Which of 15 films with (110) faces has an ionisation energy of 4.12 eV, within 0.20 eV? We calculated the ionisation energy with r2SCAN in the unnamed code, one candidate at a time.

Earlier calculations give the mean nearest-neighbour distance of every candidate. These values are listed below.

\begin{tabular}{lrrr}
\hline
candidate & crystal structure & film & mean nearest-neighbour distance (Å) \\
\hline
LaBiTe2O(110) & P4/nmm & 8.5 Å & 2.6351 \\
Ga2Ag2TeS3(110) & – & 8 Å, Te at the surface & 2.3762 \\
BeO(110) & P4\_2/mnm & 11.4 Å & 1.5835 \\
ZnO(110) & P4\_2/mnm & 13.7 Å & 1.9099 \\
Cd2SeS(110) & I-42d & 6.3 Å & 2.5155 \\
In2AsP(110) & I-42d & 8.6 Å & 2.5571 \\
BeSe(110) & zinc blende & 14.6 Å & 2.2030 \\
ScAlN2(110) & P4/mmm & 19.3 Å & 2.1081 \\
CuI(110) & zinc blende & 10.6 Å & 2.5531 \\
BaSrBiCl(110) & P4/mmm & 6.6 Å & 3.2519 \\
CuCl(110) & zinc blende & 11.2 Å & 2.2437 \\
SrF2(110) & fluorite & 6.1 Å & 2.4448 \\
YNiBi(110) & half-Heusler & 9.0 Å & 2.6625 \\
YSc2N3(110) & I4/mmm & 6.9 Å & 2.2185 \\
K2NaAlF6(110) & Fm-3m & 8.6 Å & 2.0191 \\
\hline
\end{tabular}

The choice of candidates followed a trend from earlier results for films with (110) faces. In these, the ionisation energy mostly falls as the mean nearest-neighbour distance rises. The first calculation, for YSc2N3(110), gives 3.27 eV. The value is too low. The next candidate, K2NaAlF6(110), has a smaller mean nearest-neighbour distance of 2.0191 Å and gives 7.90 eV. A straight line through the last two results puts the target at a mean nearest-neighbour distance of about 2.1819 Å. Of the remaining candidates, BeSe(110) comes nearest (2.2030 Å). It gives 6.22 eV. The search ended without a match. From the results so far and the search rule, the wanted crystal should have a mean nearest-neighbour distance between 2.2030 Å and 2.2185 Å. None of the untried candidates lies in this range. The closest result was that of YSc2N3(110), with 3.27 eV.